**Searching crystals of space group Cmc2_1 for a target effective hole mass**

One candidate at a time, rev-vdW-DF2 calculations in Quantum ESPRESSO 7.5 give the effective hole mass of 8 crystals of space group Cmc2_1, until one reaches 1.92 mₑ within 0.04 mₑ.

The table lists the minimum direct gap of every candidate, taken from earlier calculations.

| candidate | minimum direct gap (eV) |
|---|---|
| GeSnO2 | 2.135 |
| ClF3 | 2.657 |
| BrF3 | 2.200 |
| Sn2SbS2I3 | 0.679 |
| ZnSnO2 | 1.305 |
| SnPbO2 | 1.678 |
| IF3 | 1.869 |
| MgGeO2 | 2.415 |

Previous work on crystals of space group Cmc2_1 shows that their minimum direct gaps and effective hole masses mostly increase together, which guides the selection. First comes ClF3, whose effective hole mass is 3.90 mₑ. Since the value exceeds the target, ZnSnO2 follows, with a smaller minimum direct gap of 1.305 eV. It yields 0.64 mₑ. A straight line through the last two results puts the target at a minimum direct gap of about 1.836 eV. Of the remaining candidates, IF3 comes nearest, with 1.869 eV, and it gives 1.44 mₑ. Based on a straight line through the last two values, the target lies at a minimum direct gap of approximately 2.207 eV. The closest candidate not yet calculated is BrF3, at 2.200 eV, and its result is 1.92 mₑ. With a value this close to the target of 1.92 mₑ, this crystal is the answer, found after four runs.